Candidates from crystals that contain bismuth with a required density

This search goes through 8 crystals that contain bismuth to find one with a density of 6.96 g/cm³ within 0.20 g/cm³. The calculations use PET-MAD-S 1.6 in UPET 0.3.1, one crystal at a time.

Known values of the mean atomic mass for the candidates are collected in this table.

```
candidate         structure  mean atomic mass (u)
YPdBi          half-Heusler                 134.8
Rb2LiBiCl6           P4/mmm                  60.0
Ti3Bi4O12            I4/mmm                  61.7
CuSnBi2                  Pm                 150.1
AlGa2InBi2As2            Pm                 106.1
Rb2NaBiF6            P4/mmm                  51.7
Cs2HgBiF6             Fm-3m                  78.9
NaTi2BiO6                R3                  42.4
```

In earlier results for crystals that contain bismuth, crystals with a higher mean atomic mass were mostly found to have a higher density. This is taken into account when selecting the next candidate.

1. Starting with Rb2LiBiCl6, we obtain a density of 3.26 g/cm³.
2. The result lies below the target. We therefore move to a higher mean atomic mass and calculate YPdBi (134.8 u), which yields 8.99 g/cm³.
3. Following a straight line through the last two results, the target should lie near a mean atomic mass of 108.3 u. The closest remaining candidate, AlGa2InBi2As2 at 106.1 u, gives 6.15 g/cm³.

The search ends here without a match. Based on the results so far and the rule that guided the search, the wanted crystal should have a mean atomic mass between 106.1 u and 134.8 u, but none of the untried candidates falls in that range. The closest result came from AlGa2InBi2As2, at 6.15 g/cm³.